Which of 9 crystals of space group C2/m that contain oxygen has a volume per atom of 12.1 Å³, within 0.1 Å³? The volume per atom is calculated for one candidate at a time. The calculations use PBEsol in VASP 6.6.1. For each candidate, the mean atomic mass is known in advance. It is shown below.

```
candidate	mean atomic mass (u)
ZrTi2NbO8	33.99
TiNb2VO8	34.38
YInCu2O4	49.35
LiGaCo2O4	32.32
In2Si2O7	36.16
SrBiO3	68.92
VInCd2O6	48.66
Y5Mo2O12	43.60
V2CrInO8	33.06
```

The choice is guided by earlier results. In crystals of space group C2/m that contain oxygen, the mean atomic mass and the volume per atom mostly rise together. A higher mean atomic mass points to a larger volume per atom.

The first calculation is for YInCu2O4. It gives a volume per atom of 14.4 Å³.

Too high. The next candidate needs a lower mean atomic mass. That is TiNb2VO8, at 34.38 u. Its result is 10.9 Å³.

The last two results define a straight line. That line meets the target at a mean atomic mass near 39.51 u. So In2Si2O7 is next, at 36.16 u. It yields 12.1 Å³.

The value lies within the tolerance. The crystal we wanted has been found.